The question here is which of 9 crystals of two elements has a band gap of 1.20 eV, within 0.10 eV, with the band gap calculated for one candidate at a time at the WC level in ABINIT. Structural relaxation preceded the calculations and was performed with PBE.

The table below gives the mean atomic mass of each candidate, which is known beforehand.

```
candidate    structure  mean atomic mass (u)
CoSi             P2_13                 43.51
AlSb       zinc blende                 74.37
SnO2            P6_222                 50.24
WSe3            P6/mmm                105.19
AgSe3            Im-3m                 86.20
CdF2          fluorite                 50.14
Al4C3             R-3m                 20.57
YCu          CsCl type                 76.23
SiO2            P3_221                 20.03
```

Earlier results for crystals of two elements show that those with a higher mean atomic mass mostly have a smaller band gap, and this trend guided the choice of candidates. Beginning with SiO2, one obtains a band gap of 5.68 eV. Too high a result leads next to YCu, whose mean atomic mass of 76.23 u is higher, and the calculation gives 0.00 eV. A straight line through the last two results puts the target at a mean atomic mass of about 64.36 u. Of the remaining candidates, AlSb comes nearest with 74.37 u, and it gives 1.17 eV. AlSb meets the target with 1.17 eV, after three runs.